Using PBEsol in VASP 6.6.1, we will calculate the band gap of 12 crystals of 5 elements one by one until we find one at 0.42 eV, allowing a deviation of 0.10 eV. The following table shows the mean atomic mass of each candidate, known in advance.

```
candidate,structure,mean atomic mass (u)
Sn4Pb6Te6SeS3,C2,132.94
K3Ba2NaSn2O8,P1,48.77
YSc3Ga3In2N9,P31m,43.81
BaSrTa2N2O4,I-42m,67.89
Cs2LiIrC6N6,Fm-3m,38.82
Al3Ga2In3PN7,Cm,43.37
LiNbAlBiO6,Pm,43.18
Al3Ga4BAs4N4,P3m1,45.40
Mg2Ag4SiGeTe8,C2,100.10
YScTaNbO8,P2,44.64
KLaTaBiO6,P4mm,66.39
Ga4In4TeSe6S,Amm2,85.73
```

Here a trend helps: among crystals of 5 elements, a higher mean atomic mass mostly goes with a smaller band gap, according to earlier results. This guides which candidate to try next.

As a first try, Sn4Pb6Te6SeS3 gives 0.00 eV.

That falls short, so the next candidate is Mg2Ag4SiGeTe8, with a lower mean atomic mass of 100.10 u. Its result is 0.36 eV.

That value is close enough to the target of 0.42 eV, and this crystal is the one the search was after. It took two runs.